At which strain along [110] under uniaxial stress does the volume per atom of ZrCu (CsCl type) reach 16.77 Å³, within 0.01 Å³? We answer this with EAM calculations in LAMMPS 22 Jul 2025. The available settings are -1, -0.5, 0, +0.5 and +1 %. No other settings can be run.

We start at 0 %. The result is 16.73 Å³. The value so far is too low. Since stretching a crystal usually gives it more volume, the next setting is +0.5 %. It gives 16.77 Å³. The result meets the target of 16.77 Å³ within the tolerance. The search ends after two runs.